We want to find, among 11 crystals that contain oxygen, one with a Young's modulus of 221.64 GPa, give or take 6.00 GPa. I calculate the Young's modulus with vdW-DF-cx in SIESTA 5.4.2 for one candidate after the other. The table below lists the volume per atom for each candidate, taken from earlier calculations.

```
candidate,volume per atom (Å³)
Ca3PbO (Pm-3m),22.3
Pb4Bi2O (I4/mmm),29.4
InWO4 (Cmmm),12.3
BaSrNb2O6 (Fm-3m),13.4
KLaSn2O6 (P4/mmm),13.8
ZrO2 (fluorite),11.0
ZrO2 (P4_2/nmc),11.2
HfTiO4 (I4_1md),11.5
LiBiSO (P4/nmm),16.7
ZnO (wurtzite),12.1
ZnO (zinc blende),12.1
```

What helps here is that, for crystals that contain oxygen, earlier results show a larger volume per atom mostly going with a lower Young's modulus. I picked candidates on that basis. The first candidate was InWO4, with a Young's modulus of 187.01 GPa. The value is too low, so the next choice was ZrO2 (fluorite), whose volume per atom is smaller at 11.0 Å³. It came out at 293.27 GPa. The result lies above the target. The next candidate was ZnO (wurtzite), with a larger volume per atom of 12.1 Å³, and it gave 97.63 GPa. The result lies below the target. The next candidate was ZrO2 (P4_2/nmc), with a smaller volume per atom of 11.2 Å³, and it gave 221.04 GPa. Since that is close enough to 221.64 GPa, this crystal is the one the search was meant to find, and the search ends after four runs.